Target for Al4InAs3P2 (R3m): a band gap of 0.868 eV, within 0.005 eV. I vary the strain along [0001] under uniaxial stress and calculate each setting with PBE+D3(BJ) in CP2K. Before these calculations I had relaxed all crystal structures with PBEsol. The settings available to me are -1, 0, +1 and +2 %, and no others.

First run at 0 %: 0.844 eV.

Too low, and the direction is unknown after one run. Second run at +1 %: 0.814 eV.

From a straight line through the last two runs the target should lie at about -0.8 %. At -1 %, the closest I can use, I get 0.865 eV.

Close enough to 0.868 eV. I stop the search after three runs.